# Transverse speed of sound of CsF (rock salt) as a function of share of Cs replaced by Rb

For CsF (rock salt), the share of Cs replaced by Rb is sought that gives a transverse speed of sound of 1.598 km/s, with a tolerance of 0.020 km/s. All runs use PBEsol in VASP 6.6.1. The protocol allows calculations at 0, 25, 50, 75 and 100 % and at no intermediate or further settings.

An initial run at 100 % returns 1.930 km/s. The first run used an end setting of the range and its result was too high, so only settings on one side remain. The next is 50 %, which gives 1.684 km/s. On a linear estimate the target lies at about 33 %. Of the settings available, 25 % is nearest. It gives 1.592 km/s. This meets the target of 1.598 km/s within the tolerance, and the search stops here.